**Search over biaxial strain in the (010) plane for a target in-plane stress in LaCuTeS (P2_1/c)**

To find the biaxial strain in the (010) plane at which the in-plane stress of LaCuTeS (P2_1/c) comes to 1.550 GPa within 0.200 GPa, we ran PBE+D3 calculations in CP2K. Only the settings -1.5, -0.75, +0.75 and +1.5 % were available for the runs.

At +0.75 %, the first calculation gave 0.868 GPa. Because more stretching needs more tensile stress and the last result was too low, the next setting followed directly: +1.5 %. Its run gave 1.663 GPa. This was within the tolerance, so the search ended after two runs.